Using PBEsol in VASP, I searched for the strain along [001] under uniaxial stress at which the volume per atom of HfZnCu2Se4 (I-4) equals 22.47 Å³, within a tolerance of 0.01 Å³. The calculations can only be carried out at -2, -1, 0, +1 and +2 %, so the answer is limited to these settings.

The first run, at +1 %, gave 22.44 Å³. With the result too low, I relied on the fact that stretching a crystal usually gives it more volume. That points towards +2 %, which gave 22.47 Å³. As this is within the tolerance, no further runs were needed. The search took two runs in total.